A search of crystals of space group P-3m1 for a prescribed maximum zone-centre phonon frequency without LO shift

The question considered here is which of 8 crystals of space group P-3m1 has a maximum zone-centre phonon frequency without LO shift of 196.2 cm⁻¹, within 20.0 cm⁻¹. The maximum zone-centre phonon frequency without LO shift is calculated for one candidate at a time with PET-MAD-S 1.6 in UPET 0.3.1.

Earlier calculations provide the volume per atom for every candidate. These values are given in the following table.

```
candidate   volume per atom (Å³)
Cs2NaF3                     21.6
Sc2VN3                      10.2
Cs2NaBr3                    39.7
Ag3Bi2PSe6                  23.3
Cs2NaCl3                    34.4
Ta5NbC6                     11.1
YGe2Pb2                     28.6
Rb2LiRhF6                   15.3
```

Earlier results for crystals of space group P-3m1 show that those with a larger volume per atom mostly have a lower maximum zone-centre phonon frequency without LO shift. This guides the choice of candidates.

For Ta5NbC6, the first candidate, the calculation yields 624.1 cm⁻¹.

Being too high, this result points to a crystal with a larger volume per atom. The choice falls on Cs2NaCl3 (34.4 Å³), which yields 182.7 cm⁻¹.

For Cs2NaCl3 the result, 182.7 cm⁻¹, is within the required tolerance. The search is complete after two runs.